To find the biaxial strain in the (100) plane at which Ga3InN4 (Cm) has an in-plane stress of -5.5 GPa (within 1.0 GPa), I ran a series of PBE calculations with CP2K 2026.2. We can run the calculation at -3, -1.5, +1.5 and +3 % and at no other setting.

At +1.5 %, the first result is 4.7 GPa. Because more stretching needs more tensile stress, a result that is too high points toward -1.5 %. Running that setting gives -5.2 GPa. That is within the tolerance of the target, so the search stops here.